For ZnSe (zinc blende), the thickness of a film with (110) faces giving an electron affinity of 3.615 eV within 0.030 eV is located with PBE calculations in PySCF. The calculations were based on structures previously relaxed with PBEsol. Calculations can be carried out only at 4, 6, 8 and 10 Å.

The first run, at 4 Å, gives 3.043 eV.

With the end of the range already tried and found too low, the remaining settings all lay on one side. Of these, 8 Å was chosen next. It gave 3.532 eV.

The direction was right, but the change was too small. At 10 Å, further on, 3.620 eV is obtained.

With this, 3.615 eV is matched within the tolerance after three runs, and the search is closed.